## Screening crystals that contain niobium by electronic permittivity

Among 15 crystals that contain niobium, one with an electronic permittivity of 12.76, within 0.30, is wanted. The calculations are done with PBEsol in VASP, candidate by candidate. The minimum direct gap of each candidate is known from earlier calculations and is listed below.

```
candidate	structure	minimum direct gap (eV)
CsLiNb2O6	P4/mmm	1.49
NbPb2BiO6	Amm2	1.74
ScNbPb2O6	Pmm2	2.32
Ca2Nb2O7	C2/m	4.13
Ba2YNbO6	Fm-3m	2.99
KLiNb2O6	C2	3.67
TaNbGa2O8	P2	3.32
ScNbO4	I-4m2	2.33
NaNbS2	P6_3/mmc	1.41
Na2TaNbO6	R-3	2.32
KNbS3	R3m	1.39
NaNbO3	P4/mbm	1.97
HfNbNO3	P2_1	2.59
Na2NbBiO6	R3	1.58
LiNbO2	P6_3/mmc	1.66
```

For crystals that contain niobium, a larger minimum direct gap has mostly gone together with a lower electronic permittivity in earlier results, and this helps us decide which candidate to try. We begin with NaNbO3. Its electronic permittivity comes out as 6.26. Since the result is below the target, we look for a smaller minimum direct gap. KNbS3, at 1.39 eV, gives 12.64. That is close enough to 12.76, and the search among the crystals is complete.